A chosen band gap sought among crystals of space group P-3 that contain oxygen

Calculations with PBE in Quantum ESPRESSO, one candidate at a time, look for a band gap of 4.81 eV within 0.10 eV among 8 crystals of space group P-3 that contain oxygen. Candidates and their known mean atomic mass:

```
candidate    mean atomic mass (u)
K2Sr2Si2O7                     32
K2O                            31
Li2MgPbP2O8                    31
K2Si2Pb2O7                     51
SrLi2MgP2O8                    23
BaLi2MgP2O8                    26
BaNa2MgP2O8                    28
CaLi2MgP2O8                    19
```

In earlier results for crystals of space group P-3 that contain oxygen, mean atomic masses and band gaps mostly move in opposite directions: a higher mean atomic mass usually means a smaller band gap. This guides the choice.

First candidate: BaNa2MgP2O8, 5.02 eV. The value is above the target, so the next candidate has a higher mean atomic mass. This is Li2MgPbP2O8 (31 u), which gives 4.84 eV. Close enough to 4.81 eV, so this is the crystal sought.